Which of 13 crystals that contain gallium attains a maximum atomic spin moment of 1.73 μB, within a tolerance of 0.07 μB? Candidates are calculated in turn, at the WC level in FLEUR MaX-R8.1. All structures had been relaxed beforehand at the PBEsol level. Previous calculations provide the density of states near the Fermi level for all of the candidates. These values are given below.

| candidate | DOS within 0.2 eV of the Fermi level (states/eV per atom) |
|---|---|
| MnGaCo2 (Heusler) | 0.547 |
| GaFe3B (Pm-3m) | 0.769 |
| MnGaPt2 (Heusler) | 0.518 |
| AlGaNi6 (P4/mmm) | 0.927 |
| Mn3Ga (Fm-3m) | 1.355 |
| YGaFe3Bi (P-6m2) | 0.905 |
| GaFe3O (Pm-3m) | 0.790 |
| Mn6ZnGaC2 (P4/mmm) | 0.834 |
| Ga2Fe4Co (R-3m) | 0.788 |
| GaFe3 (Cu3Au type) | 0.533 |
| GaCo3N (Pm-3m) | 0.644 |
| GaFe3 (P6_3/mmc) | 0.807 |
| VGa3 (Pm-3n) | 1.154 |

Earlier results for crystals that contain gallium show that those with a higher density of states near the Fermi level mostly have a smaller maximum atomic spin moment, and this guides the choice of candidate. For MnGaCo2, the first crystal calculated, the maximum atomic spin moment is 2.60 μB. To lower the result, a candidate with a higher density of states near the Fermi level is needed, and GaFe3O (0.790 states/eV per atom) is calculated next, giving 1.74 μB. The result agrees with the target of 1.73 μB to within the tolerance, so this crystal is the one required.